Target: band gap of 0.189 eV for Si5Ge (C2/m), within 0.030 eV. Setting to vary: strain along [010] under uniaxial stress. Calculations with r2SCAN in VASP. Geometry came from an earlier relaxation with LDA, not with the method used here. The available settings are -4.5, -3, -1.5 and 0 %. Nothing in between can be run.

Run 1, at 0 %, gives 0.555 eV. The first run used the setting at one end of the range. Its value was too high. Only settings on one side are left, so -3 % is next. It gives 0.201 eV. The result is within the tolerance. The search is finished after two runs.